Setting the mean nearest-neighbour distance of MgF2 (P4_2/mnm) through the choice of share of Mg replaced by Zn

We look for the share of Mg replaced by Zn that brings the mean nearest-neighbour distance of MgF2 (P4_2/mnm) to 1.9870 Å, to within 0.0020 Å, with r2SCAN calculations run in the unnamed plane-wave code. Runs can be done only at 0, 25, 50, 75 and 100 %.

We start at 75 % and obtain 2.0004 Å. The value is too high, and with only one run the direction is open, so a second run is made at 50 %. Result: 1.9945 Å.

A straight line through the last two results points to roughly 18 %. We take 25 %, the nearest setting available, and get 1.9880 Å. That meets the target 1.9870 Å within the tolerance. Search complete after three runs.